## Ga2TeSe (P3m1): setting the uniaxial stress by strain along [11-20] under uniaxial stress

The aim is to find the strain along [11-20] under uniaxial stress at which the uniaxial stress of Ga2TeSe (P3m1) reaches 0.89 GPa, to within 0.10 GPa. Calculations with PBE+D3(BJ) in GPAW 26.7.0 are used for this. Calculations are restricted to -1.6, -0.8, +0.8 and +1.6 %, with no values in between.

Starting at −0.8 % gives −0.60 GPa. +0.8 % is chosen next because the value is too low and more stretching needs more tensile stress. It gives 0.56 GPa. From the last two runs, a linear estimate places the target at roughly +1.26 %. The run at +1.6 %, the nearest setting, yields 1.08 GPa. The target of 0.89 GPa sits between the results for +0.8 % and +1.6 %, two neighbouring settings, and neither is close enough. +1.6 % gives the nearer value, 1.08 GPa. A linear fit between the two suggests about +1.31 %.